Finding the biaxial strain in the (10-10) plane that gives CrBe2 (P6_3/mmc) a target volume per atom

For CrBe2 (P6_3/mmc), we seek the biaxial strain in the (10-10) plane at which the volume per atom equals 8.55 Å³ within 0.02 Å³, using MACE-MPA-0 calculations in MACE. For reference, the available settings are -2.4, -1.6, -0.8 and 0 %, and no others.

A first run is made at -2.4 %. The result is 8.43 Å³. So far the result is too low, and stretching a crystal usually gives it more volume. The search therefore continues with -1.6 %, and the value becomes 8.54 Å³. This falls within the tolerance, so the search is complete.